**Screening crystals that contain hafnium by density of states near the Fermi level**

The target is a density of states near the Fermi level of 1.594 states/eV per atom, within 0.010 states/eV per atom, and the candidates are 13 crystals that contain hafnium. Calculations with PBE in CP2K are run for one of them at a time. From earlier calculations we already know the mean nearest-neighbour distance of every candidate. They are collected here.

| candidate | structure | mean nearest-neighbour distance (Å) |
|---|---|---|
| HfTaSiGe | Pmmm | 2.66 |
| Hf2NbMoSi4 | Pmmm | 2.61 |
| Hf2TiSi6 | C222 | 2.62 |
| Hf4CN3 | C2/m | 2.26 |
| HfNb3N4 | Imm2 | 2.21 |
| ZrHfNb2MoN5 | Imm2 | 2.19 |
| Hf2NbCN2 | P3m1 | 2.22 |
| HfNbWN3 | Imm2 | 2.17 |
| Zr2HfCN2 | P-3m1 | 2.27 |
| HfSi2 | Fddd | 2.64 |
| ZrHf | Cmmm | 3.10 |
| HfSi2 | I4/mmm | 2.68 |
| Hf3Nb2N5 | R-3m | 2.23 |

For crystals that contain hafnium, earlier results suggest that where the mean nearest-neighbour distance is larger, the density of states near the Fermi level is mostly higher as well. That points us toward the next candidate. For HfTaSiGe, the first candidate, the density of states near the Fermi level is 0.413 states/eV per atom. Too low. The next candidate, ZrHf, has a larger mean nearest-neighbour distance of 3.10 Å and gives 1.596 states/eV per atom. This is the crystal we were looking for, and the search ends here.